Goal: an electron affinity of 3.834 eV, within 0.100 eV, among 16 films with (11-20) faces. Candidates are run singly with PBEsol in GPAW 26.7.0.

Earlier calculations give the band gap for each candidate:

\begin{tabular}{lrrr}
\hline
candidate & crystal structure & film & band gap (eV) \\
\hline
MgTiBi2O6(11-20) & R-3 & 8.5 Å & 1.59 \\
Lu2BiP(11-20) & R-3m & 4.0 Å & 0.67 \\
SnPbTe2(11-20) & R-3m & 9.0 Å & 0.60 \\
Ba2HF3(11-20) & R3m & 6.6 Å & 3.12 \\
BaNa2S2(11-20) & P-3m1 & 6.8 Å & 2.04 \\
LuYO3(11-20) & P6\_3/mmc & 5.5 Å & 2.29 \\
Li2BrCl(11-20) & P3m1 & 8.0 Å & 5.26 \\
Al3AsN2(11-20) & P3m1 & 4.9 Å & 0.40 \\
Zn4SeS3(11-20) & P3m1 & 3.8 Å & 2.92 \\
AlInSbN(11-20) & P3m1 & 3.9 Å & 1.50 \\
KNaZn2P2(11-20) & – & 8 Å, Na at the surface & 1.50 \\
SrZn2Sb2(11-20) & P-3m1 & 4.5 Å & 1.22 \\
Ga2InAs3(11-20) & P3m1 & 6.2 Å & 0.27 \\
CuH(11-20) & wurtzite & 5.7 Å & 0.79 \\
VAlC2(11-20) & P6\_3mc & 6.6 Å & 0.51 \\
MgZn2Te3(11-20) & P3m1 & 8.7 Å & 2.01 \\
\hline
\end{tabular}

Earlier results for films with (11-20) faces mostly pair a larger band gap with a smaller electron affinity. The next candidate is chosen on that basis.

First run: BaNa2S2(11-20), giving 2.196 eV.

The value is too low. Ga2InAs3(11-20), whose band gap is smaller at 0.27 eV, gives 4.746 eV.

Estimating linearly, the target corresponds to a band gap of about 0.90 eV. CuH(11-20), at 0.79 eV, is run next and gives 3.540 eV.

Linear estimate: band gap near 0.66 eV. The nearest remaining candidate, Lu2BiP(11-20) at 0.67 eV, gives 3.800 eV.

Lu2BiP(11-20) yields 3.800 eV and satisfies the target of 3.834 eV.